Among 13 crystals that contain iron, one with a net spin moment per atom of 1.574 μB within 0.070 μB is sought. PBE calculations in the unnamed plane-wave code, one candidate at a time. Known densities of states near the Fermi level of the candidates, taken from earlier calculations, are listed below.

| candidate | structure | DOS within 0.2 eV of the Fermi level (states/eV per atom) |
|---|---|---|
| HfFe5Ge2Sn2 | Cm | 0.69 |
| Na2CrFeF6 | C2/m | 0.44 |
| FePdB2 | I-4m2 | 0.62 |
| FeSb2 | Pnnm | 0.79 |
| Fe2Co3Ni2 | I4mm | 0.97 |
| VFeB2 | Amm2 | 0.55 |
| Fe2RuSbO6 | R3 | 0.54 |
| TiFeB2 | Pmn2_1 | 0.56 |
| FeCo3 | Cu3Au type | 1.02 |
| FeSnBi2O6 | Cm | 0.18 |
| FeAgSnSb | Pmn2_1 | 0.80 |
| InFe2Co | P4/mmm | 0.83 |
| MnFe2Co | P2/m | 1.23 |

For crystals that contain iron, earlier results link a higher density of states near the Fermi level mostly to a larger net spin moment per atom. The choice of candidates follows this.

For VFeB2, the first candidate, net spin moment per atom is 0.439 μB. Since the result falls short, the next pick has a higher density of states near the Fermi level: FeCo3 at 1.02 states/eV per atom, yielding 1.871 μB. The last two results, joined linearly, point to a density of states near the Fermi level of about 0.92 states/eV per atom. Of those left, Fe2Co3Ni2 is closest (0.97 states/eV per atom). Result 1.597 μB. Close enough to 1.574 μB, so this is the crystal sought.